### Matching the maximum zone-centre phonon frequency without LO shift of RuSb2 (Pnnm) to a goal through the biaxial strain in the (001) plane

Using PBEsol in VASP 6.6.1, we look for the biaxial strain in the (001) plane that brings the maximum zone-centre phonon frequency without LO shift of RuSb2 (Pnnm) to 250.0 cm⁻¹, with a tolerance of 2.0 cm⁻¹. The available settings are limited to -2, -1, 0, +1 and +2 %.

At +1 %, the first calculation yields 237.9 cm⁻¹.

That is too low, and a single run doesn't tell us which way to go, so a second run is made at 0 %. It gives 248.6 cm⁻¹.

That is within the tolerance, so the search ends here.